This search looks for the share of Ba replaced by Sr at which the mean nearest-neighbour distance of BaZrO3 (cubic perovskite) comes to 2.2526 Å, within 0.0004 Å. Each run uses rigid-ion Morse in LAMMPS. Only the values 0, 33.3, 66.7 and 100 % can be sampled in the calculations.

The search begins at 0 %, which gives 2.2719 Å. Run one used the outermost setting, and the value came out too high. The remaining settings are all on one side. The search moved to 66.7 %. This run gave 2.2524 Å. The result is within the tolerance, so the search stops. In total we made two runs.